**Searching tin-doped crystals for a given substitution energy**

The task is to find, among 11 tin-doped crystals, a crystal with a substitution energy of 0.41 eV within 0.09 eV. We use PET-OMAD-S in UPET 0.3.1 and treat the candidates one by one. The following table gives, for every candidate, the change in volume per atom known from earlier calculations.

```
candidate	crystal structure	defect	change in volume (%)
PdPb2	I4/mcm	Sn-doped, cell of 24 atoms	-0.57
SiGe	Imm2	Sn-doped, cell of 32 atoms	1.49
Pt	fcc	Sn-doped, cell of 27 atoms	0.96
Nb4FeSi	P4/mcc	Sn-doped, cell of 24 atoms	2.90
Nb2AlC	P6_3/mmc	Sn-doped, cell of 32 atoms	1.05
Al7As5P2	R3m	Sn-doped, cell of 42 atoms	0.97
GaAlAs2	P3m1	Sn-doped, −0.8% biaxial strain in the (0001) plane, cell of 36 atoms	0.54
CoNi3Si8	Pmmm	Sn-doped, cell of 24 atoms	3.39
TiAl6Mo	C2/m	Sn-doped, cell of 24 atoms	1.77
Ga2CuAsSe2	I-4m2	Sn-doped, cell of 54 atoms	1.12
Ti4CN	Cmmm	Sn-doped, cell of 24 atoms	1.14
```

Within tin-doped crystals, a crystal with a larger change in volume per atom mostly also has a higher substitution energy, according to earlier results. The choice of the next candidate rests on this. The first candidate is Sn-doped TiAl6Mo, and its substitution energy comes out as 0.89 eV. Too high a value calls for a smaller change in volume per atom. With 1.49 %, Sn-doped SiGe fits, and its calculation yields 0.35 eV. Here the result agrees with the target of 0.41 eV, which identifies this crystal as the one sought.